Which biaxial strain in the (110) plane gives TaW3 (Pm-3n) a strain normal to the plane of −2.0 %, to within 0.2 %? Runs with PBEsol in GPAW settle the question. Only the settings -2, -1, +1 and +2 % are available for runs.

Run one uses −2 % and returns 2.1 %. The current value is too high. From physics we know that a crystal that is stretched in a plane usually gets thinner across it, so −1 % is the sensible next choice. It yields 1.1 %. The last two runs, joined by a straight line, suggest about +2.1 %. The closest available choice is +2 %, and it yields −2.0 %. The value is within the tolerance, and the search ends after three runs.

For reference, the table below repeats each run from this section in the order in which it was performed.

```
strain (%),normal strain (%)
-2,2.1
-1,1.1
2,-2.0
```